The aim is to find the pressure at which the bulk modulus of AlRu (CsCl type) reaches 269.78 GPa, within 3.00 GPa. This is determined by calculations with PBEsol in Quantum ESPRESSO 7.5. Runs are restricted to the settings 0, 3, 6 and 12 GPa.

Starting at 0 GPa, the calculation gives 220.52 GPa. The value from the first run was too low, and that run already used an extreme setting. So the search can only go one way. 3 GPa comes next and gives 233.55 GPa. A linear estimate from the last two runs places the target near 11.3 GPa. The closest available setting is 12 GPa, which gives 271.73 GPa. This satisfies the tolerance. In total the search comprised three runs.